On the pressure at which Ga2CdS4 (I-4) attains a set lattice parameter c

The search concerns Ga2CdS4 (I-4): which pressure gives a lattice parameter c of 10.079 Å, within 0.010 Å? It is carried out with PET-OMAD-S in UPET. Runs are restricted to the settings 0, 1.5, 3 and 6 GPa.

At 0 GPa, the first result is 10.178 Å. So far the result is too high. It is known that pressure usually shortens the lattice parameters. The next setting was therefore 3 GPa, which gave 10.010 Å. A straight line through the two latest results meets the target at about 1.8 GPa. The setting 1.5 GPa is taken as nearest and gives 10.078 Å. This is close enough to the target. The search was completed in three runs.